The aim is to find the strain along [110] under uniaxial stress that brings the minimum direct gap of GaAs (zinc blende) to 0.774 eV, to within 0.020 eV. Calculations use HSE06 in VASP. All crystal structures used here come from an earlier relaxation with PBE. We can run at 0, +1.5, +3 and +4.5 % only.

At 0 %, the first result is 1.035 eV. Because the first run already sat at one end of the range and came out too high, the search can only move to one side. With +1.5 %, the result is 0.909 eV. Linearly, the last two runs point to about +3.1 %. Running at +3 %, the nearest available, yields 0.785 eV. Since this falls within the tolerance, no further run is needed.